**Setting the density of Sr2TaFeO6 (P4/mmm) by varying the strain along [100] under uniaxial stress**

The question is which strain along [100] under uniaxial stress gives Sr2TaFeO6 (P4/mmm) a density of 6.503 g/cm³, with a tolerance of 0.005 g/cm³. SevenNet-0 calculations in SevenNet settle it. Runs are restricted to -1.6, -0.8, 0, +0.8 and +1.6 %, and the search is confined to these settings.

Starting at 0 %, the result is 6.449 g/cm³. It is known that stretching a crystal usually lowers its density. Because the current value is too low, the next run used -0.8 % and obtained 6.474 g/cm³.

The last two runs, joined by a straight line, point to about -1.73 %. At -1.6 %, the nearest available setting, the result is 6.500 g/cm³. This is within the tolerance. The search is complete after three runs.